Which of 12 crystals of two elements has an effective hole mass of 0.242 mₑ, within 0.060 mₑ, is determined by calculating the effective hole mass for one candidate at a time with HSE06 in the unnamed code. The band gap of each candidate is known from earlier calculations and is listed below.

| candidate | band gap (eV) |
|---|---|
| HfS2 (P4_2/nmc) | 1.5 |
| HfO2 (Pca2_1) | 6.1 |
| ZnO (P6_3mc) | 2.4 |
| Cu2O (Pn-3m) | 2.0 |
| BeTe (zinc blende) | 2.7 |
| CdS (zinc blende) | 2.1 |
| HfSe2 (P4_2/nmc) | 0.8 |
| AlN (wurtzite) | 5.6 |
| CdSe (wurtzite) | 1.5 |
| CaF2 (fluorite) | 9.3 |
| SnO2 (rutile) | 2.9 |
| PbTe (rock salt) | 1.2 |

Among crystals of two elements, a larger band gap has mostly gone with a larger effective hole mass in earlier results. The choice of candidate is guided by this.

1. A value of 0.670 mₑ is calculated for the first candidate, AlN.
2. With the result too high, BeTe is calculated next, as its band gap of 2.7 eV is smaller. The value obtained is 0.275 mₑ.

The crystal sought is thereby found, and no further candidates are examined.